Screening crystals that contain titanium by band gap

I searched 10 crystals that contain titanium for a band gap of 2.87 eV, with a tolerance of 0.10 eV, calculating one candidate at a time with PBEsol in the unnamed plane-wave code.

The table below lists the mean nearest-neighbour distance of every candidate, as known from earlier calculations.

| candidate | structure | mean nearest-neighbour distance (Å) |
|---|---|---|
| Sr2ZrTiO6 | Amm2 | 2.06 |
| Ba2TiRuO6 | P4/mmm | 2.14 |
| TiVSi4 | Amm2 | 2.47 |
| TiMnCo4Sn2 | P4/nmm | 2.57 |
| Ti3SnO8 | Immm | 1.96 |
| Ti4CoIr7 | C2/m | 2.59 |
| HfTiPb2O6 | Amm2 | 2.04 |
| Ti3N | P6_322 | 2.05 |
| TiSn3O8 | I-42m | 1.96 |
| Hf3TiO8 | Amm2 | 2.00 |

I chose the next candidate using a trend from earlier results: for crystals that contain titanium, a larger mean nearest-neighbour distance mostly means a smaller band gap.

I began with TiMnCo4Sn2. Its band gap comes out at 0.00 eV.

The value is too low, so Hf3TiO8 is tried next for its smaller mean nearest-neighbour distance of 2.00 Å. It gives 2.81 eV.

So this is the crystal I was looking for.